## Screening crystals that contain mercury by Debye temperature

We search 11 crystals that contain mercury for a Debye temperature of 174.37 K, within 5.00 K, using PET-MAD-S 1.6+D3(BJ) calculations in UPET, one candidate after another. From earlier calculations, the mean nearest-neighbour distance is already known for each candidate:

| candidate | mean nearest-neighbour distance (Å) |
|---|---|
| MgHgS2 (P-4m2) | 2.4697 |
| Zn3HgSe2S2 (Pmm2) | 2.3952 |
| Ga2HgS4 (Ama2) | 2.3049 |
| Zn2CdHgSe4 (R3m) | 2.5094 |
| Cd2HgTe2Se (Imm2) | 2.7447 |
| KHgSb (P6_3/mmc) | 3.0933 |
| Cs2HgTe2 (Pbam) | 3.1086 |
| HgTe (zinc blende) | 2.8297 |
| Cd3HgSe2S2 (Pmm2) | 2.5702 |
| Hg6Te4SeS (C222) | 2.7129 |
| Zn5Hg2Te6Se (Imm2) | 2.6080 |

The choice is guided by earlier results for crystals that contain mercury, where a lower Debye temperature is mostly found together with a larger mean nearest-neighbour distance.

We start with Cs2HgTe2. Its Debye temperature comes out as 90.21 K.

Too low. A smaller mean nearest-neighbour distance is needed, so Hg6Te4SeS (2.7129 Å) is next, giving 128.85 K.

The result is too low, so the search moves to a smaller mean nearest-neighbour distance. For MgHgS2, with 2.4697 Å, the value is 207.94 K.

Next, a linear estimate from the last two results gives a mean nearest-neighbour distance of about 2.5729 Å, so Cd3HgSe2S2 (2.5702 Å) is calculated. It gives 171.28 K.

Since the result lies within the tolerance, the search is over and this crystal is the one sought.